Calculations with PET-OMAD-S+D3(BJ), performed in UPET for one candidate at a time, are used to find which of 12 crystals that contain phosphorus has an estimated Vickers hardness of 6.2 GPa to within 0.1 GPa. Earlier calculations provide the volume per atom for every candidate, as given in the following table.

| candidate | structure | volume per atom (Å³) |
|---|---|---|
| B5SbAs2P2 | I-4m2 | 13.20 |
| Al5SbAs2P2 | I-4m2 | 22.34 |
| Ga4In4As3P5 | Amm2 | 22.93 |
| InP | wurtzite | 24.68 |
| AlGaInP3 | P3m1 | 21.34 |
| Al4InP5 | R3m | 20.84 |
| In6SbAs2P3 | P31m | 26.86 |
| Al3GaAs2P2 | Pm | 20.97 |
| Ga3In2P5 | R3m | 21.58 |
| Al4Ga2AsP5 | Cm | 20.19 |
| Al5AsP4 | I-4 | 20.38 |
| Al2AsP | P3m1 | 21.06 |

Earlier results for crystals that contain phosphorus show that those with a larger volume per atom mostly have a lower estimated Vickers hardness. This guides the choice of candidates. Starting with Al2AsP, one obtains an estimated Vickers hardness of 5.7 GPa. This is too low, so a crystal with a smaller volume per atom is taken next. The choice is Al5AsP4, with a volume per atom of 20.38 Å³, and it gives 6.2 GPa. This result matches the target within the tolerance, so the crystal is the one being looked for. The search required two runs.